Suppose we need NaRhO2 (R-3m) with a volume per atom of 10.752 Å³, within 0.030 Å³. Which biaxial strain in the (0001) plane achieves this? Calculations with MACE-MPA-0+D3(BJ) in MACE will tell. Calculations are available only at the following settings: -3, -1.5, 0, +1.5 and +3 %.

A first calculation at -3 % returns 10.615 Å³.

So far the result is too low. We know that stretching a crystal usually gives it more volume. Following that, the next run uses 0 % and yields 10.939 Å³.

The linear estimate from the last two runs is about -1.7 %. Taking the nearest setting, -1.5 %, we find 10.773 Å³.

That value lies close enough to the target of 10.752 Å³, and the search stops after three runs.